The lattice parameter c of PbO2 (rutile) and the share of Pb replaced by Sn needed to reach a given value

Using PBEsol in VASP 6.6.1, we search for the share of Pb replaced by Sn at which the lattice parameter c of PbO2 (rutile) equals 3.26 Å to within 0.01 Å. Here the choice is limited: a run can be performed at 0, 25, 75 and 100 %, and at no other setting.

Our first run is made at 0 % and returns 3.41 Å. The first run was made at one end of the range of settings, and its value came out too high. Only settings on one side of it are left to try, so we turn next to 75 %, which gives 3.26 Å. That falls within the tolerance, so no further runs are needed, and the search is complete after two runs.